### Choosing among crystals of two elements by volume per atom

In this exercise, the volume per atom of 12 crystals of two elements is calculated one candidate at a time, using RPBE+D3 in GPAW, until one comes within 0.60 Å³ of 27.10 Å³. Each candidate is listed below together with its mean atomic mass, which is known in advance.

```
candidate  structure  mean atomic mass (u)
GaP         wurtzite                 50.35
TiAs        P6_3/mmc                 61.39
MoSe2       P6_3/mmc                 84.63
ZnO         wurtzite                 40.69
FePt          P4/mmm                125.46
SiC           P6_3mc                 20.05
CdSe        wurtzite                 95.69
TiSe2      CdI2 type                 68.60
SnSe2      CdI2 type                 92.22
SnS2       CdI2 type                 60.94
GaN         wurtzite                 41.87
TaS2       CdI2 type                 81.69
```

Previous work on crystals of two elements shows that a higher mean atomic mass mostly comes with a larger volume per atom, which gives us a sensible order in which to try the candidates. For ZnO, the first candidate, the calculated volume per atom is 12.53 Å³. The value lies below the target, and the next choice is therefore CdSe, with a higher mean atomic mass of 95.69 u. Its result is 29.05 Å³. From a straight line through the two most recent results, we need a mean atomic mass of about 89.20 u. SnSe2, with 92.22 u, is the closest of the remaining candidates and gives 27.29 Å³. The target of 27.10 Å³ is met within the tolerance, so this is the crystal we wanted.